## Degree of spin polarisation near the Fermi level among crystals of space group Cmmm

We search 12 crystals of space group Cmmm for a degree of spin polarisation near the Fermi level of 71.3 %, within 2.0 %. The calculations use LAK in VASP 6.6.1. One candidate is done at a time. A relaxation with PBE preceded these calculations. The mean atomic mass is known for all of them. It is listed below.

| candidate | mean atomic mass (u) |
|---|---|
| NbVO4 | 35 |
| MnWO4 | 50 |
| Fe5Ni3 | 57 |
| NbRuO4 | 43 |
| FeRu | 78 |
| Fe2NiPt | 91 |
| FeNi2 | 58 |
| FeNiPdPt | 104 |
| LiFeH4 | 11 |
| TaCrS2O2 | 55 |
| Fe4Co3Pt | 74 |
| VCrS2O2 | 33 |

Earlier data on crystals of space group Cmmm help here. Those with a higher mean atomic mass tend to have a lower degree of spin polarisation near the Fermi level. So the mean atomic mass points to the next candidate. The first candidate is FeNiPdPt. Its degree of spin polarisation near the Fermi level comes out at 57.1 %. The value falls short. The choice moves to a lower mean atomic mass: Fe2NiPt, at 91 u. It gives 58.6 %. Too low. Next comes a crystal with a lower mean atomic mass, FeRu (78 u). Result: 18.6 %. FeRu breaks the rule of thumb. Its result lies further from the target. Other factors besides the mean atomic mass matter. The search continues. Since the result is too low, the next candidate has a lower mean atomic mass. This is LiFeH4, with 11 u. Its result: 86.3 %. Linear estimate from the last two results: a mean atomic mass of about 26 u. The nearest remaining candidate is VCrS2O2 (33 u). Result: 69.5 %. That is close enough to 71.3 %. This crystal is the answer.